This section determines the share of As replaced by Sb at which the lattice parameter a of ZnGaAsS (R3m) reaches 4.1066 Å, within 0.0100 Å. The question is answered by calculations with PET-OMat-S in UPET. Only the settings 0, 33.3, 66.7 and 100 % are accessible to calculation.

The search begins at 100 %, where the result is 4.1758 Å. The search began at the edge of the range of settings, where the computed value proved too high. All remaining candidates lie on a single side, and among them 33.3 % is examined next, with a result of 4.0411 Å. A linear estimate based on the last two results places the target near 66 %. The run is therefore made at 66.7 %, the closest available setting, and yields 4.1081 Å. This value lies within the tolerance, and the search concludes.